**Which of the crystals that contain carbon has the required density?**

We are given 13 crystals that contain carbon and wish to find one whose density lies within 0.400 g/cm³ of 9.774 g/cm³. The density is computed for a single candidate at a time, with PBEsol in Quantum ESPRESSO 7.5.

The known mean atomic masses of the candidates are these.

| candidate | structure | mean atomic mass (u) |
|---|---|---|
| HfC | zinc blende | 95.25 |
| Zr4Nb2CN5 | Pm | 52.73 |
| K2PdC2 | P-3m1 | 41.73 |
| Ta2W2CN3 | Cm | 97.95 |
| TiAlMoC | P-6m2 | 45.70 |
| Cs2PtC2 | P-3m1 | 96.98 |
| TiCr2WC2 | P4mm | 59.95 |
| W6C5 | C2/m | 105.74 |
| Ta2Al3C4 | P6_3/mmc | 54.54 |
| Hf2TaC3 | Immm | 95.66 |
| BPC2 | Pmm2 | 16.45 |
| Cd2C | antifluorite | 78.94 |
| HfMoC | R3m | 95.48 |

Previous results for crystals that contain carbon suggest that a higher mean atomic mass generally accompanies a higher density. The choice of candidate is guided by this. Starting with HfMoC, the calculation gives 11.416 g/cm³. Since the value is too high, we choose HfC, with a lower mean atomic mass of 95.25 u, and obtain 10.032 g/cm³. That matches the target of 9.774 g/cm³, so this crystal is the one sought.